The task is to find which of 8 crystals of space group P-3m1 that contain arsenic has a band gap of 1.13 eV, within 0.05 eV. The band gap is calculated for one candidate at a time, with HSE06 in VASP. The geometries were not relaxed in these runs. They had been relaxed with PBEsol before.

Known values of the mean atomic mass for the candidates are these.

```
candidate   mean atomic mass (u)
CaMg2As2                    47.7
SrMn2As2                    69.5
SrCd2As2                    92.5
CaBe2As2                    41.6
CaZn2As2                    64.1
BaCd2As2                   102.4
BaCaLi2As2                  56.9
SrV2As2                     67.9
```

The candidates are crystals of space group P-3m1 that contain arsenic. For such crystals of space group P-3m1 that contain arsenic, earlier results link a higher mean atomic mass with a smaller band gap in most cases. The choice relies on this link.

The opening candidate is CaBe2As2, with a result of 1.29 eV. The result is too high. Next comes CaMg2As2, with a higher mean atomic mass of 47.7 u. Its value is 1.86 eV. The value for CaMg2As2 lies further off than before. Other things besides the mean atomic mass matter. The search proceeds. With the result above the target, I move to SrMn2As2, whose mean atomic mass of 69.5 u is higher. The calculation gives 0.00 eV. The last two results suggest, on a straight line, a mean atomic mass of about 56.3 u. The nearest candidate still open is BaCaLi2As2 (56.9 u). Its result is 1.17 eV. This crystal is the one sought. The search ends.